Which of the crystals that contain palladium has the transverse speed of sound I need

Among 11 crystals that contain palladium, I wanted one with a transverse speed of sound of 2.64 km/s, to within 0.05 km/s. The transverse speed of sound was calculated with PET-OMat-S in UPET for one candidate at a time.

The table below gives the mean nearest-neighbour distance of each candidate, taken from earlier calculations.

```
candidate	mean nearest-neighbour distance (Å)
HfPdO3 (R-3)	2.0919
Pd5PtGe3 (Amm2)	2.5423
CuAuPd2 (P3m1)	2.6933
MnCoPd3Pt3 (P-4m2)	2.7411
Ni3Pd3SiGe2 (Pm)	2.3874
Ni3PdSi4 (P2_1/m)	2.3115
Ti2PdIrSi4 (Pm)	2.4451
MnZnPd2 (Pmmm)	2.6881
FeCo6Pd (Pmm2)	2.4666
MgFePd (Imma)	2.6359
Al2PdSi2 (P-3m1)	2.4952
```

Earlier results for crystals that contain palladium show that those with a larger mean nearest-neighbour distance mostly have a lower transverse speed of sound. I used this to guide the choice.

The first candidate is FeCo6Pd, and its transverse speed of sound comes out as 3.08 km/s. To bring the value down I chose MnZnPd2, with a larger mean nearest-neighbour distance (2.6881 Å). It gives 2.19 km/s. A straight line through the last two results puts the target at a mean nearest-neighbour distance of about 2.5761 Å. The nearest candidate left is Pd5PtGe3 (2.5423 Å), and it gives 1.80 km/s. Pd5PtGe3 did not follow the rule of thumb and moved away from the target, so mean nearest-neighbour distance alone does not decide it. The search goes on. To bring the value up I chose Al2PdSi2, with a smaller mean nearest-neighbour distance (2.4952 Å). It gives 2.68 km/s. This is the crystal I was looking for, so the search ends here.